### Search over strain along [100] under uniaxial stress for a target transverse strain in TaNb3Se8 (P2/m)

This entry records the search for the strain along [100] under uniaxial stress at which the transverse strain of TaNb3Se8 (P2/m) reaches -0.28 %, within 0.03 %. Each run is an r2SCAN calculation performed in the unnamed code. Calculations are available only at the following settings: -1.5, -0.75, +0.75 and +1.5 %.

Starting at -1.5 %, the value obtained is 0.33 %. So far the result is too high. It is known that a crystal that is stretched in one direction usually shrinks across it. The search therefore moves to +0.75 %, which yields -0.15 %. A linear estimate based on the last two results places the target near +1.36 %. The closest setting that can be used is +1.5 %, and it yields -0.29 %. This meets the target: at +1.5 % the value is -0.29 %, after three runs in total.